The task is to find the thickness of a film with (100) faces at which the mean nearest-neighbour distance of YIr2Si2 (I4/mmm) reaches 2.471 Å, within 0.001 Å. We answer this with LDA calculations in the unnamed code. Calculations are available only at the following settings: 6, 8, 10 and 12 Å.

The search begins with a run at 6 Å, which gives 2.467 Å. The first run used the setting at one end of the available range, and its result was too low. That leaves only the settings on one side, so the workflow moves on to 10 Å, which gives 2.475 Å. The runs at 6 Å and 10 Å fall on either side of the target. At 8 Å, which lies between them, the result is 2.471 Å. The result is within the tolerance, which ends the search.

Here is the full list of runs, kept in the same order as they were made.

```json
[
  {"thickness (Å)": 6, "mean nearest-neighbour distance (Å)": 2.467},
  {"thickness (Å)": 10, "mean nearest-neighbour distance (Å)": 2.475},
  {"thickness (Å)": 8, "mean nearest-neighbour distance (Å)": 2.471}
]
```